For HfV2MoN4 (P2/m), the aim is a density of states near the Fermi level of 0.423 states/eV per atom within 0.004 states/eV per atom. The biaxial strain in the (001) plane is varied, and each setting is calculated with LDA in SIESTA 5.4.2. Before these calculations, all structures were relaxed with PBE. We were able to run the calculations at -2.4, -1.6, -0.8 and 0 %, and at no other settings.

A first calculation at -0.8 % gives a value of 0.390 states/eV per atom. Because the value lies below the target and the direction is not yet known, we add a run at 0 %. It yields 0.421 states/eV per atom. The result is close enough to the target of 0.423 states/eV per atom, and the search stops after two runs.